This search runs through 11 crystals that contain gallium, one PBEsol calculation in ABINIT 10.8.3 at a time, until a minimum direct gap of 2.50 eV, within 0.08 eV, turns up.

Each candidate's volume per atom comes from earlier calculations and appears in the table below.

```
candidate   structure  volume per atom (Å³)
GaInO3            R3m                  12.1
Sc2GaN3          P3m1                  13.3
YGaN2           P-4m2                  14.5
AlGaInP3         Imm2                  21.9
ScGaO3            R3c                  10.6
Sc2GaInN4        P3m1                  13.8
GaAl3N4         P-4m2                  10.8
Al3GaAs2P2         Pm                  21.6
InGaZnO4          R3m                  11.7
ScGaCu2O4       P-3m1                  11.7
Al3Ga2InN6         Cm                  11.5
```

Among crystals that contain gallium, a larger volume per atom mostly goes with a smaller minimum direct gap, according to earlier results. The search uses this to pick its next candidate.

The search starts with GaInO3. Its minimum direct gap is 0.75 eV.

That is too low, so we pick a crystal with a smaller volume per atom: GaAl3N4, with 10.8 Å³. It gives 3.22 eV.

The last two results, joined by a straight line, suggest a volume per atom of about 11.2 Å³. Among those left, Al3Ga2InN6 (11.5 Å³) fits best. Its result is 2.42 eV.

The result meets the target of 2.50 eV, so this crystal is the answer.